## Finding the thickness of a film with (110) faces that gives ZrCd2 (I4/mmm) a chosen density of states near the Fermi level

At which thickness of a film with (110) faces does the density of states near the Fermi level of ZrCd2 (I4/mmm) come to 0.96 states/eV per atom, within 0.03 states/eV per atom? This is answered with PBEsol in SIESTA. Values can be obtained at 4.4, 6.6, 8.8 and 11 Å, but not in between.

At 4.4 Å, the first run gives 1.29 states/eV per atom.

Too high a result at the end of the range leaves only one direction open. The first run gave such a result. The next run therefore uses 6.6 Å. It yields 0.95 states/eV per atom.

This lies close enough to the target of 0.96 states/eV per atom. The search stops after two runs.